To find the shear strain between [11-20] and [0001] giving NbN (WC type) a maximum zone-centre phonon frequency without LO shift of 553.0 cm⁻¹ (tolerance 2.0 cm⁻¹), a series of PBEsol calculations was carried out in the unnamed plane-wave code. Calculations are available only at 0, +1.2, +2.4 and +3.6 %.

The initial calculation, at +3.6 %, returns 579.6 cm⁻¹.

With the first result too high at an end of the range, only one side of the settings was left to try. Setting +1.2 % came next and yielded 553.9 cm⁻¹.

This lies within the tolerance, so the search ends here.